# On the strain along [110] under uniaxial stress required for a given transverse strain of SrAg2S2 (I4_1/amd)

At which strain along [110] under uniaxial stress does the transverse strain of SrAg2S2 (I4_1/amd) come to -0.44 %, within 0.06 %? Calculations with PET-OMat-S, carried out in UPET, are used to answer this. Only the settings -2, -1, +1 and +2 % are available for the runs.

The first run, at -2 %, gives 0.62 %. With the value too high, the choice of the next setting follows from physics: a crystal that is stretched in one direction usually shrinks across it. The run at -1 % gives 0.31 %.

A straight line through the last two runs reaches the target at about +1.4 %. The nearest available setting is +1 %, which gives -0.31 %. The last step was in the right direction but not large enough, and the next run, at +2 %, gives -0.60 %. Neither +1 % nor +2 % gives a result within the tolerance, although the target of -0.44 % lies between them and they are neighbours among the available settings. The nearer one is +1 %, with -0.31 %. By linear interpolation, the target would be reached at about +1.4 %.

For reference, all runs are collected in the following table in the sequence in which they were made.

| strain (%) | transverse strain (%) |
|---|---|
| -2 | 0.62 |
| -1 | 0.31 |
| 1 | -0.31 |
| 2 | -0.60 |